We now ask at which pressure the density of CeGd3O4 (Amm2) reaches 7.966 g/cm³, to within 0.050 g/cm³, and we answer this with calculations using PBE in the unnamed code. Here the choice is limited: a run can be performed at 0, 5, 10 and 15 GPa, and at no other setting.

Starting at 0 GPa, we obtain 7.053 g/cm³. So far the result is too low. Physics tells us that pressure raises the density, and following that hint we move to 10 GPa, where the value comes out at 7.710 g/cm³. Fitting a straight line to the last two points, we expect the target at about 13.9 GPa, so the next run is at 15 GPa, the nearest available setting. It yields 7.987 g/cm³. That falls within the tolerance, so no further runs are needed, and the search is complete after three runs.